The question here is which of 12 films with (110) faces has an electron affinity of 2.0 eV, to within 0.1 eV. I calculated the electron affinity of the candidates one after another with HSE06@PBE, using GPAW. Before these calculations, I had relaxed all structures with PBEsol. The band gap of every candidate is known from earlier calculations and is given in the following table.

| candidate | crystal structure | film | band gap (eV) |
|---|---|---|---|
| Li3Al3H2F10(110) | – | 9 Å, H at the surface | 7.13 |
| SnC(110) | zinc blende | 3.6 Å, H-capped | 3.86 |
| Si2N2O(110) | – | 9 Å, N at the surface | 5.16 |
| Ge2N2O(110) | Cmc2_1 | 14.8 Å | 3.42 |
| Si3GeC2(110) | C222_1 | 9.1 Å | 0.95 |
| InP(110) | zinc blende | 22.9 Å | 1.57 |
| CdS(110) | zinc blende | 18.6 Å | 2.25 |
| CsSrCl3(110) | Cmcm | 4.1 Å | 5.46 |
| BeO(110) | P4_2/mnm | 8.2 Å | 7.04 |
| In2SbP(110) | – | 8 Å, Sb at the surface | 0.98 |
| Hg3SeS2(110) | – | 12 Å, Se at the surface | 1.03 |
| Cd5Te2S3(110) | – | 10 Å, Te at the surface | 1.63 |

The choice of candidates was guided by earlier results for films with (110) faces, in which a larger band gap was mostly accompanied by a smaller electron affinity.

I started the search with InP(110), whose electron affinity came out as 4.0 eV. With the result too high, I selected CsSrCl3(110), which has a larger band gap of 5.46 eV. It yielded 2.0 eV. With this result inside the tolerance, I identified this crystal as the one sought.